Strain along [100] under uniaxial stress needed for a target electronic permittivity of WMoSe2S2 (Pm)

This search varies the strain along [100] under uniaxial stress for WMoSe2S2 (Pm). The target electronic permittivity is 13.571, within 0.030. Each run is a calculation with PBE+D3(BJ) in the unnamed plane-wave code. Calculations can be done at 0, +1.5, +3 and +4.5 % and at no other setting.

The search starts at +1.5 %. The result is 13.391. Too low. With one run, the way to go is unclear. The second run, at +4.5 %, gives 13.775. A straight line through the last two runs reaches the target at about +2.9 %. The nearest available setting is +3 %. It gives 13.558. This lies within the tolerance. The search is complete after three runs.

The runs are collected in the table below. The order is that of execution.

| strain (%) | electronic relative permittivity |
|---|---|
| 1.5 | 13.391 |
| 4.5 | 13.775 |
| 3 | 13.558 |